### Selecting one of the crystals that contain indium by its volume per atom

This search goes through 9 crystals that contain indium to find a volume per atom of 15.72 Å³ within 0.70 Å³. The calculations use AM05 in VASP, one candidate at a time.

For all candidates, the mean atomic mass is known in advance, as listed below.

| candidate | structure | mean atomic mass (u) |
|---|---|---|
| In3Os | P4_2/mnm | 134 |
| Zn2GaIn3O8 | R-3m | 48 |
| In3Sb2P | Imm2 | 103 |
| In3SbAs2 | I-4m2 | 103 |
| Ga3In2Sb5 | R3m | 105 |
| ScIn3 | Cu3Au type | 97 |
| InNiCuAg | Pmmm | 86 |
| InPb2SbO6 | P4/mmm | 75 |
| AlIn2N3 | P3m1 | 50 |

We rely on a trend found in earlier results for crystals that contain indium. A higher mean atomic mass there mostly comes with a larger volume per atom. This trend informs which candidate to try.

Candidate 1 is InPb2SbO6. Its volume per atom is 13.81 Å³. Since the value is too low, InNiCuAg is taken next for its higher mean atomic mass of 86 u. The result is 14.49 Å³. From a straight line through the last two results, the target lies at a mean atomic mass of about 106 u. The next candidate is Ga3In2Sb5, with 105 u. Its result is 31.23 Å³. A linear estimate gives a mean atomic mass of about 87 u. Among the remaining candidates, ScIn3 comes closest at 97 u. It gives 22.14 Å³. By the search rule and the results so far, the wanted crystal should have a mean atomic mass from 86 u to 97 u. Among the untried candidates, none has a mean atomic mass in this range. The search therefore ends here. The closest result is 14.49 Å³, obtained for InNiCuAg.